Dependence of the minimum direct gap of Ga3In4As6P (R3m) on strain along [0001] under uniaxial stress

This section determines the strain along [0001] under uniaxial stress at which the minimum direct gap of Ga3In4As6P (R3m) reaches 0.221 eV, within 0.005 eV. The question is answered by calculations with r2SCAN in VASP 6.6.1. Only the settings -1.5, -1, -0.5 and 0 % are accessible to calculation.

A first calculation is carried out at −1 % and returns 0.285 eV. As the value is too high and the direction of change is not yet known, a second run at 0 % is performed, with a result of 0.221 eV. This value lies within the tolerance, and the search concludes.